We look among 8 films with (111) faces for one with an electron affinity of 3.326 eV, to within 0.100 eV. Each candidate is calculated separately with PBEsol in CP2K. From earlier calculations, the band gap of each candidate is already known:

| candidate | crystal structure | film | band gap (eV) |
|---|---|---|---|
| SrF2(111) | fluorite | 13.3 Å | 6.5 |
| BaCl2(111) | fluorite | 8.4 Å | 5.3 |
| Ge(111) | diamond | 9.8 Å, H-capped | 0.4 |
| CaCl2(111) | fluorite | 11.5 Å | 5.1 |
| Rb2PdCl6(111) | Fm-3m | 11.4 Å | 1.3 |
| Si(111) | diamond | 6.3 Å, H-capped | 1.5 |
| Cu2O(111) | Pn-3m | 9.8 Å | 0.5 |
| Ca2Si(111) | antifluorite | 12.4 Å | 0.7 |

For films with (111) faces, previous results indicate that the electron affinity mostly falls as the band gap rises: a larger band gap tends to mean a smaller electron affinity. The choice of candidate follows this trend. First up is BaCl2(111), with a calculated electron affinity of 1.840 eV. To bring the value up toward the target, we try a smaller band gap. Si(111), at 1.5 eV, gives 3.377 eV. That result is within the tolerance, so this crystal is the one sought.